Among 12 crystals of space group P4/mmm, one with a density of 4.533 g/cm³ (tolerance 0.200 g/cm³) is sought. Each candidate is calculated in turn at the r2SCAN level in VASP. The following table lists the candidates with their mean atomic masses, which are known beforehand.

```
candidate    mean atomic mass (u)
TaCo6Mo                     78.81
LuYMg6                      51.21
Ti2Al2RhRu3                 69.48
SnPb3F12                    60.52
CsSnBr2Cl                   89.38
LuPb2SbO6                   80.71
Ba2TaRuO6                   65.27
La2In8Ir                   126.24
SnPbTeS                    121.39
MgCuPI                      61.43
NaO                         19.49
MgTiAl2O6                   22.21
```

Earlier results show that densities of crystals of space group P4/mmm mostly rise with their mean atomic masses. The choice of candidates follows this.

For MgCuPI, the first candidate, the calculated density is 4.936 g/cm³. Above target. Next is SnPb3F12, with a lower mean atomic mass (60.52 u). Result: 4.529 g/cm³. This meets the target of 4.533 g/cm³, so the search ends with this crystal after two runs.